## Choosing the biaxial strain in the (111) plane for a desired minimum direct gap in RbAlO2 (Fd-3m)

Using PBE+D3 as run in CP2K, calculations are performed for RbAlO2 (Fd-3m) at several values of the biaxial strain in the (111) plane until its minimum direct gap lies within 0.01 eV of 3.45 eV. The crystal structures were not relaxed with the method used for the properties but, in a preceding step, with PBEsol. Runs can be carried out only at -1.6, -0.8, 0, +0.8 and +1.6 %, so the answer has to be found among these settings.

The search begins at +1.6 %, where the result is 3.26 eV. The search began at one of the two extreme settings, and the value obtained there was too low. This leaves only the settings on a single side as options, and +0.8 % was run next. It gave 3.35 eV. A straight line through the last two results reaches the target at about −0.09 %. The nearest available setting is 0 %, which gives 3.43 eV. The change was in the right direction, though too small, and the setting is therefore taken further, to −0.8 %. The result is 3.46 eV. With this result the target of 3.45 eV is met within the tolerance, and the search ends. A closer estimate follows from interpolating between the runs, which gives about −0.533 % for exactly 3.45 eV.